**Finding the strain along [0001] under uniaxial stress that gives GeC (P6_3/mmc) a chosen minimum direct gap**

We ask at which strain along [0001] under uniaxial stress the minimum direct gap of GeC (P6_3/mmc) reaches 0.821 eV, within 0.010 eV, and answer with TASK calculations in GPAW 26.7.0. r2SCAN+rVV10 supplies the relaxed structures on which these calculations rest. We restrict the search to -3.6, -2.4, -1.2 and 0 %, since these are the only settings at which a run is possible.

Our first setting is 0 %. It gives 1.085 eV.
Our first choice is the setting at one end of the range, and the result is too high. Only one side is left to search. We continue with −1.2 %, which gives 0.995 eV.
The last two runs, joined by a straight line, put the target at about −3.5 %. We take −3.6 % as the nearest setting and find 0.818 eV.
With this value inside the tolerance, the search is complete after three runs.